**Tuning the strain along [010] under uniaxial stress to reach a chosen density for InCl (Cmcm)**

The exercise asked at which strain along [010] under uniaxial stress the density of InCl (Cmcm) reached 4.527 g/cm³, within 0.005 g/cm³. Calculations with PET-OMAD-S in UPET were used to answer it. The available settings were -2.4, -1.2, 0, +1.2 and +2.4 %, and no calculations were made between or beyond them.

A first run was made at 0 %. It gave 4.502 g/cm³. At this stage the value was too low. It is known that stretching a crystal usually lowers its density. The search therefore continued with -2.4 %, and the result was 4.554 g/cm³.

From the last two runs, a linear estimate put the target at about -1.2 %. The nearest setting we could use was -1.2 %. It gave 4.529 g/cm³. This was within the tolerance of the target, and the search ended after three runs.